Using PET-OMAD-S in UPET, runs on TaVC2 (P-6) are made at several values of share of V replaced by W until the lattice parameter a comes to 5.2253 Å, within 0.0100 Å. It should be recorded that runs were possible at 0, 33.3, 66.7 and 100 % and at no other settings.

The initial run at 100 % returned 5.2520 Å. Because the first run was made at the extreme setting and its result was too high, the search can proceed in one direction only. The run at 66.7 % followed and gave 5.2044 Å. No available setting gives a result within the tolerance. The two settings on either side of the target of 5.2253 Å are 66.7 % and 100 %, and the closer of them is 66.7 %, which gave 5.2044 Å. Linear interpolation between their results indicates a setting of about 81 %.